The target is a minimum direct gap of 1.6 eV, within 0.1 eV, among 8 crystals that contain gallium. Each candidate is calculated in turn with HSE06, using the unnamed code. Structural relaxation preceded these calculations and was done with rVV10.

For every candidate the mean atomic mass is already available:

| candidate | mean atomic mass (u) |
|---|---|
| GaBP2 (P-6m2) | 36 |
| AlGaBN3 (Amm2) | 25 |
| AlGa2BN4 (Cm) | 29 |
| AlGaBN3 (P-3m1) | 25 |
| ScGaGe2S5 (P3m1) | 47 |
| GaP (P6_3/mmc) | 50 |
| ScGaBN3 (Amm2) | 28 |
| GaInBN3 (Amm2) | 40 |

For crystals that contain gallium, earlier results show that the minimum direct gap is mostly smaller where the mean atomic mass is higher. This rule guides which candidate comes next.

Starting with ScGaGe2S5 gives 1.3 eV.

With the result too low, GaInBN3 is chosen for its lower mean atomic mass of 40 u. It returns 1.5 eV.

This crystal matches the target of 1.6 eV and is the one that was looked for. The search ends after two runs.